## Target elastic constant C12 in crystals with the spinel structure: a candidate search

The search is for a crystal among 8 crystals with the spinel structure whose elastic constant C12 is 135 GPa within 3 GPa. Calculations with rigid-ion Morse in LAMMPS 22 Jul 2025 are done for one candidate at a time.

From earlier calculations, volume per atom is available for every candidate and is given in the table below.

| candidate | volume per atom (Å³) |
|---|---|
| Mg2ZrO4 | 12.24 |
| Al2NiO4 | 9.37 |
| Mg2SnO4 | 11.60 |
| MgAl2O4 | 9.39 |
| ZnAl2O4 | 9.32 |
| Mn2SiO4 | 10.56 |
| Mg2SiO4 | 9.68 |
| Sc2ZnO4 | 11.85 |

Previous results on crystals with the spinel structure were used as a guide. For these, a larger volume per atom has mostly been accompanied by a lower elastic constant C12.

MgAl2O4 was calculated first and gives 182 GPa.

The value is too high. A candidate with a larger volume per atom, Mg2SnO4 at 11.60 Å³, was calculated next and yields 136 GPa.

The search is complete: Mg2SnO4 gives 136 GPa, after two runs in total.